Screening crystals that contain zirconium by mean nearest-neighbour distance

This search uses PET-OMat-S+D3(BJ) in UPET to calculate the mean nearest-neighbour distance of 15 crystals that contain zirconium, one at a time, until one comes to 1.8259 Å within 0.0300 Å. The mean atomic mass of each candidate is already known and is listed below.

```
candidate            mean atomic mass (u)
Zr2BrN2Cl (Pmm2)                     54.3
ZrPtS4 (P3m1)                        69.1
Zr3SeS5 (R3)                         57.0
ZrSiO4 (Cmmm)                        30.6
ZrCl4 (P2/c)                         46.6
Zr2Al2O7 (C2/m)                      31.7
Zr3HfO8 (Amm2)                       48.3
ZrSnS4 (P3m1)                        56.4
Cs4ZrHfI12 (R-3m)                   129.1
ZrPCl (P3m1)                         52.5
ZrGe3O8 (Pmmm)                       36.4
ZrPt3S8 (P-3m1)                      77.7
Ba3ZrSn2O9 (P4/mmm)                  59.0
Zr3GeO8 (I-42m)                      39.5
SrZrAl2O6 (P4/mmm)                   32.9
```

In earlier results for crystals that contain zirconium, a larger mean nearest-neighbour distance mostly came with a higher mean atomic mass, so the mean atomic mass serves as a guide.

Candidate one is SrZrAl2O6, and it gives 1.9840 Å.

Too high, so the next pick has a lower mean atomic mass. That is ZrSiO4, at 30.6 u, and it comes out at 1.8547 Å.

This crystal fits the target, and the search ends here.